## Finding a crystal with a wanted gap between filled and empty levels among carbon-doped crystals

This search covers 11 carbon-doped crystals. The aim is a gap between filled and empty levels of 1.672 eV, with a tolerance of 0.100 eV, and the gap between filled and empty levels is computed with HSE06 in the unnamed code for one candidate at a time.

For each candidate, the change in volume per atom is known from previous calculations, as listed below.

```
candidate	crystal structure	defect	change in volume (%)
CaPdBN	P4/nmm	C-doped, cell of 32 atoms	0.4
CuSbS2	Pnma	C-doped, cell of 32 atoms	-1.7
ZnS	P6_3mc	C-doped, cell of 32 atoms	-1.5
SiO2	P4_2/mnm	C-doped, cell of 48 atoms	1.4
Hg2SiGeP4	I-4	C-doped, cell of 40 atoms	-2.4
GaCuSe2	I-42d	C-doped, cell of 40 atoms	-3.1
ZnTe	zinc blende	C-doped, cell of 32 atoms	-1.8
ZnAlNO	Pca2_1	C-doped, cell of 32 atoms	1.1
PbTiO3	P4mm	C-doped, cell of 30 atoms	0.8
Bi2SeO2	I4/mmm	C-doped, cell of 25 atoms	6.5
ZrSiO4	I4_1/amd	C-doped, cell of 36 atoms	1.3
```

For carbon-doped crystals, previous results suggest that the change in volume per atom and the gap between filled and empty levels tend to rise together: a larger change in volume per atom mostly means a larger gap between filled and empty levels. The search makes use of this.

1. Our first calculation was for C-doped GaCuSe2. Its gap between filled and empty levels is 0.324 eV.
2. The target lies higher, so we went to a crystal with a larger change in volume per atom: C-doped ZnS, at -1.5 %, which gives 1.688 eV.

This crystal is the one we were looking for, so the search stops here.